# Adjusting share of Nb replaced by W to bring Nb (bcc) to a target density

Question: at which share of Nb replaced by W does the density of Nb (bcc) reach 19.31 g/cm³, within 0.50 g/cm³? I answer it with PET-OMAD-S calculations in UPET 0.3.1. I can only run the calculations at 0, 25, 50, 75 and 100 %.

The first setting I try is 0 %. Result: 8.79 g/cm³. My first run was at one end of the range of settings, and its value came out too low. That leaves only settings on one side, so I ran 25 % next. It gives 11.29 g/cm³. The step went the right way but fell short. At 75 %, further on, I get 16.62 g/cm³. Closer, but not there yet. I go on to 100 %, which gives 19.44 g/cm³. This is close enough to 19.31 g/cm³, and the search ends.

The table below gives every run in the order it was made.

| share replaced (%) | density (g/cm³) |
|---|---|
| 0 | 8.79 |
| 25 | 11.29 |
| 75 | 16.62 |
| 100 | 19.44 |